The maximum zone-centre phonon frequency without LO shift of crystals that contain tin and the closest match to a target

The task is to find, among 10 crystals that contain tin, one with a maximum zone-centre phonon frequency without LO shift of 326.50 cm⁻¹ within 30.00 cm⁻¹. Candidates are calculated one by one with PBEsol in GPAW.

Earlier calculations give the bulk modulus of each candidate:

```
candidate             bulk modulus (GPa)
GeSnTeS (R3m)                      45.64
ZnSnAsP (I2_12_12_1)               67.41
Si3SnC4 (P3m1)                    193.29
CaSn3 (Cu3Au type)                 51.20
Zn3Sn (Cu3Au type)                 68.97
ScSnSe2I (I-4m2)                   41.31
CdSnO3 (R32)                      155.01
Si2GeSnO8 (Cmm2)                  248.36
Si4GeSn (I-4m2)                    77.88
Li2CdSn (Heusler)                  41.37
```

The search is guided by a trend seen in earlier results for crystals that contain tin: where the bulk modulus is higher, the maximum zone-centre phonon frequency without LO shift is mostly higher as well. For the first candidate, ScSnSe2I, the maximum zone-centre phonon frequency without LO shift comes out as 250.24 cm⁻¹. The result is too low. A crystal with a higher bulk modulus follows, ZnSnAsP at 67.41 GPa, and gives 323.74 cm⁻¹. Its result meets the target of 326.50 cm⁻¹ within the tolerance, and the search among the crystals ends.